**Search over biaxial strain in the (0001) plane for a chosen electronic permittivity of Si3N4 (P6_3/m)**

For Si3N4 (P6_3/m), the biaxial strain in the (0001) plane is varied until the electronic permittivity reaches 4.39 within 0.01. All runs use PBEsol in the unnamed code. The workflow accepts -2.4, -1.2, 0, +1.2 and +2.4 % as settings and no others.

The first run, at 0 %, gives 4.32. The result lies below the target. To find the direction, a second run at +1.2 % is needed, and it gives 4.35.

From the last two runs, a linear estimate places the target at about +2.8 %. At +2.4 %, the nearest setting available, the result is 4.39. This value is close enough to the target, and the search stops here.

For reference, the runs described above appear below in the order of execution.

```
strain (%)  electronic relative permittivity
0                                       4.32
1.2                                     4.35
2.4                                     4.39
```